A search over pressure for a chosen lattice parameter b of SiGeO4 (Imm2)

Calculations with PET-MAD-S 1.6 in UPET were used to determine at which pressure the lattice parameter b of SiGeO4 (Imm2) came to 8.3738 Å, within 0.0600 Å. Runs were possible at 0, 2.5, 5 and 7.5 GPa and at no intermediate or further settings.

At 7.5 GPa, the first run gave 7.7086 Å.

The result up to this point had been too low. As pressure usually shortens the lattice parameters, 2.5 GPa lay on the side that should correct this, and it gave 8.3894 Å. At 2.5 GPa the result, 8.3894 Å, met the target, so no further runs were needed beyond these two runs.